Objective: identify which of 9 films that contain arsenic has an ionisation energy of 5.08 eV, within 0.03 eV. The ionisation energy is calculated for one candidate at a time with PBEsol+D3(BJ) in VASP 6.6.1. Structural relaxation was performed separately, with PBEsol.

Table: band gap of each candidate, taken from earlier calculations.

```
candidate               crystal structure                    film  band gap (eV)
GaInBiAs(11-20)                       R3m                  11.0 Å            0.3
CdAs(010)                            Pbca                  11.7 Å            0.4
Cd2AsBr(11-20)                       P3m1                   8.9 Å            0.8
InBAsP(11-20)                        P3m1                   3.7 Å            1.0
GaAlAs2(010)                       Pmc2_1                  13.8 Å            1.2
AlGaAsN(11-20)                       P3m1                  10.6 Å            0.3
AlGaInAs3(10-10)                        –  7 Å, As at the surface            0.9
GaAs(110)                     zinc blende                   4.0 Å            1.5
Al2Ga2In2Sb3As3(10-10)                  –  7 Å, Sb at the surface            0.1
```

The choice is guided by earlier results for films that contain arsenic: in these, the ionisation energy is mostly higher where the band gap is larger.

The search begins with CdAs(010), which gives 4.63 eV. The value is too low. AlGaInAs3(10-10), with its larger band gap of 0.9 eV, is calculated next and yields 4.93 eV. Assuming a linear relation between the last two points gives 1.2 eV. The remaining candidate closest to this in band gap is GaAlAs2(010) (1.2 eV). Its value is 5.10 eV. This crystal is the one sought, and the search ends.